The aim is to find which of 9 crystals of space group P-4m2 that contain arsenic has a shear modulus of 22 GPa, within 1 GPa. The shear modulus is calculated for one candidate at a time, with PET-OMat-S in UPET.

The mean nearest-neighbour distance of each candidate is known from earlier calculations. The following table lists these values.

| candidate | mean nearest-neighbour distance (Å) |
|---|---|
| Al3CuAs2Se2 | 2.452 |
| Na2CoNiAs2 | 2.591 |
| Al2SbAs | 2.559 |
| Al3CuAs2S2 | 2.376 |
| In3AgAs2Te2 | 2.731 |
| GaInAs2 | 2.557 |
| Li2MnCoAs2 | 2.490 |
| Al2AsP | 2.418 |
| Al3CuAs2Te2 | 2.525 |

Within crystals of space group P-4m2 that contain arsenic, earlier results show a trend. Those whose mean nearest-neighbour distance is larger mostly have a shear modulus that is lower. This trend guides which candidate is taken next.

The first candidate is Al2SbAs. Its shear modulus comes out as 33 GPa. Since the result is too high, In3AgAs2Te2 is chosen next for its larger mean nearest-neighbour distance of 2.731 Å. It yields 18 GPa. Being below the target, this calls for a candidate with a smaller mean nearest-neighbour distance. Na2CoNiAs2, at 2.591 Å, gives 22 GPa. The result meets the target of 22 GPa within the tolerance. This crystal is the one sought, and the search ends after three runs.